### Determination of the biaxial strain in the (0001) plane at which LiCuS (P6_3/mmc) attains a specified band gap

The band gap of LiCuS (P6_3/mmc) is to be brought to 1.57 eV, within 0.01 eV, by adjusting the biaxial strain in the (0001) plane. Each run is an HSE06 calculation in PySCF. All structures used here had first been relaxed with PBE. The available runs are limited to the settings 0, +1, +2 and +3 %.

The initial run is made at 0 % and gives 1.76 eV. At the extreme setting used first, the value was too high. This leaves only the settings on one side to be tried. The run at +2 % gives 1.64 eV. Linear estimation from the last two runs suggests +3.2 %. Taking the nearest available setting, +3 %, one obtains 1.57 eV. That result lies within the tolerance, and the search is complete.

The following table gives every run, in the sequence in which it was performed.

| strain (%) | band gap (eV) |
|---|---|
| 0 | 1.76 |
| 2 | 1.64 |
| 3 | 1.57 |